# Finding a crystal with a wanted electron affinity among films that contain copper

The question was which of 13 films that contain copper has an electron affinity of 2.74 eV, within 0.07 eV. The electron affinity had to be calculated with HSE06 in VASP for one candidate at a time. Before these calculations, the structures were relaxed with r2SCAN.

From earlier calculations, the band gap of every candidate is already known. The values are as follows.

```
candidate,crystal structure,film,band gap (eV)
ZnCu2GeSe2S2(110),Pmn2_1,10.0 Å,2.11
Cu2SiSe3(010),Cc,17.4 Å,1.18
CuBr(110),zinc blende,4.0 Å,2.98
CuCl(110),zinc blende,3.8 Å,3.10
Cu2S(001),P4_32_12,10.4 Å,2.18
CuInS2(110),I-42d,5.8 Å,1.95
CuBiSeO(100),P4/nmm,7.8 Å,1.25
InCuSe2(110),I-42d,4.1 Å,2.26
GaCuSe2(110),I-42d,5.9 Å,1.58
Rb2CuBr2Cl2(001),Cmce,10.7 Å,2.22
Cu2O(311),Pn-3m,3.8 Å,1.55
CuPN2(110),I-42d,9.3 Å,3.00
AlInCu2O4(10-10),P-3m1,13.3 Å,1.65
```

To choose the next candidate, I relied on earlier results for films that contain copper: those with a larger band gap mostly show a smaller electron affinity.

1. For CuPN2(110), the first candidate, the result was 3.58 eV.
2. Since this exceeds the target, I turned to a crystal with a larger band gap, namely CuCl(110) (3.10 eV), and obtained 2.73 eV.

This is the crystal sought. The search took two runs in total.